Pressure and the Young's modulus of SrS (rock salt)

We seek the pressure at which SrS (rock salt) has a Young's modulus of 98.4 GPa, within 1.0 GPa. The answer comes from PBEsol calculations in Quantum ESPRESSO. The calculations can be done at 0, 2, 4, 6 and 8 GPa only.

At 0 GPa, the first run yields 85.5 GPa.

The search started from an extreme setting. That run gave a value that was too low. All remaining settings therefore lie on one side. The next choice was 4 GPa, which gave 98.8 GPa.

This is close enough to the target of 98.4 GPa. The search stops here.

Between the runs, the value should equal 98.4 GPa at about 3.88 GPa.